Question: which of 12 crystals of four elements has a minimum direct gap of 2.723 eV, within 0.100 eV? We calculate the minimum direct gap one candidate at a time, using r2SCAN in VASP. All calculations start from structures relaxed with PBEsol. For all candidates, the mean atomic mass is known in advance:

| candidate | mean atomic mass (u) |
|---|---|
| AlGaInSb3 (Cm) | 96.13 |
| ScZnInC2 (P-4m2) | 49.84 |
| MgAlGaO4 (R3m) | 26.43 |
| Pb6Te3Se2S (C2/m) | 151.33 |
| Al2GaInN4 (Pm) | 36.82 |
| LuScNi2Sb2 (R3m) | 96.81 |
| BaZr2PbO6 (P4/mmm) | 62.30 |
| AlIn2SbP2 (Imm2) | 73.39 |
| LaAl2BO6 (R32) | 29.97 |
| FePdAs2Se2 (P2_1) | 78.34 |
| Li2La2Ti3O10 (I4/mmm) | 35.02 |
| TaVCdO6 (P-1) | 48.92 |

Among crystals of four elements, a higher mean atomic mass mostly goes with a smaller minimum direct gap. This comes from earlier results. It helps us pick the next candidate.

We start with Al2GaInN4. The result is 2.325 eV. The result is below the target. The next candidate should have a lower mean atomic mass. We take LaAl2BO6, whose mean atomic mass is 29.97 u, and get 3.862 eV. Too high. We move to a higher mean atomic mass and try Li2La2Ti3O10 (35.02 u). The result is 2.698 eV. This crystal meets the target of 2.723 eV within the tolerance. We stop here, after three runs.